At which share of P replaced by As would the lattice parameter a of VP (NiAs type) come to 3.14 Å, within 0.01 Å? We answered this with PBEsol runs in VASP 6.6.1. The available runs covered 0, 33.3, 50, 83.3 and 100 % and no other settings.

Starting at 83.3 %, we obtained 3.20 Å. Too high, with no direction known from one run: the next run was at 33.3 % and gave 3.14 Å. This was within the tolerance, and the search ended after two runs.